Maximum zone-centre phonon frequency without LO shift of crystals of three elements: selection of a candidate

The question is which of 11 crystals of three elements has a maximum zone-centre phonon frequency without LO shift within 20 cm⁻¹ of 2396 cm⁻¹. rVV10 calculations in the unnamed plane-wave code are done for one candidate at a time.

Values of the volume per atom from earlier calculations are available for the candidates and are summarised below.

```
candidate  structure  volume per atom (Å³)
MoTeS            R3m                21.961
CoPbH3          Cmcm                11.726
Ag2ICl          Amm2                25.281
ZrSeS           P2/m                24.629
PtSnS4          P2/m                21.302
SnBiBr          P3m1                31.193
Sc2TeSe2         R3m                26.336
SnBr2F2         Cmmm                28.194
Ti2Te2C       I4/mmm                23.033
Ga2NCl          P3m1                19.979
PtMoS4         P-6m2                19.339
```

Earlier results for crystals of three elements show that those with a larger volume per atom mostly have a lower maximum zone-centre phonon frequency without LO shift. This was used to guide the choice.

The first calculation is for SnBiBr and gives 125 cm⁻¹. Because the result is too low, CoPbH3 is calculated next, as its volume per atom of 11.726 Å³ is smaller. It gives 2397 cm⁻¹. The search ends here, as this crystal fits the target. In total, two runs were made.